Which of 11 crystals of 5 elements has a band gap of 1.020 eV, within 0.090 eV? To find out, the band gap is calculated with PBEsol in Quantum ESPRESSO, one candidate at a time. For every candidate, the formation energy is known from previous calculations, as the following table shows.

```
candidate            formation energy (eV/atom)
Cs2Rb2CuIrC4 (P3m1)                        0.23
Cd4Si2GeSnN8 (P1)                         -0.31
La6Ag2SiGeS14 (P3)                        -1.63
La2Y2Sc3AlO12 (P-4)                       -3.49
LaScInBiO6 (Pm)                           -2.36
Sc3AlGaBN6 (Cm)                           -1.24
KSrZrNbO6 (P4/nmm)                        -2.98
LaScAlBiO6 (Pm)                           -2.73
LiNi3AgSnO8 (R3m)                         -1.03
BaSrScTaO6 (P4/nmm)                       -3.29
MgZn3SiSnO8 (R3m)                         -1.93
```

For crystals of 5 elements, previous calculations show that those with a higher formation energy usually have a smaller band gap, and the search makes use of this trend.

The first candidate is Sc3AlGaBN6, and its band gap comes out at 1.877 eV. That is too high, so the next candidate should have a higher formation energy: Cd4Si2GeSnN8, with -0.31 eV/atom. It gives 1.048 eV. With that, the target of 1.020 eV is met within the tolerance, and the search has found its crystal after two runs.